Choosing among crystals that contain scandium to match a set band gap

We want to find, among 11 crystals that contain scandium, one with a band gap of 1.973 eV, give or take 0.100 eV. Candidates are calculated one after another with r2SCANh in VASP. The geometries used here come from an earlier relaxation with PBEsol. For every candidate, the mean atomic mass is known in advance and is listed below.

```
candidate     structure  mean atomic mass (u)
MgScTe2I          I-4m2                  90.3
KNa2ScF6          Fm-3m                  24.4
Sc2AlIn3N6         P31m                  45.4
Sc3AlN4           P-6m2                  27.2
Sc2Cu2SeS3           C2                  49.0
Li4Sc2BiSbS8        P-1                  44.1
ScAlIn2N4            Pm                  44.7
ScInSi2O7            C2                  29.8
LiScTeS            Pmm2                  52.9
ScAl2In3N6         P31m                  44.0
ScPb2SbO6         Fm-3m                  67.7
```

In earlier work on crystals that contain scandium, the band gap has generally been smaller where the mean atomic mass is higher, so we pick candidates with that in mind. A first calculation, for LiScTeS, yields a band gap of 0.655 eV. The result is too low. Choosing a lower mean atomic mass, we take ScAl2In3N6, whose mean atomic mass is 44.0 u, and get 2.394 eV. From a straight line through the last two results, the mean atomic mass we want is about 46.2 u. The nearest remaining candidate is Sc2AlIn3N6 (45.4 u), giving 2.511 eV. Contrary to the rule of thumb, Sc2AlIn3N6 takes us further from the target. The mean atomic mass evidently does not decide everything, and we carry on. Since the value is too high, a crystal with a higher mean atomic mass comes next. That is Sc2Cu2SeS3, at 49.0 u, and it yields 1.961 eV. That makes this the crystal we were after, and the search is complete.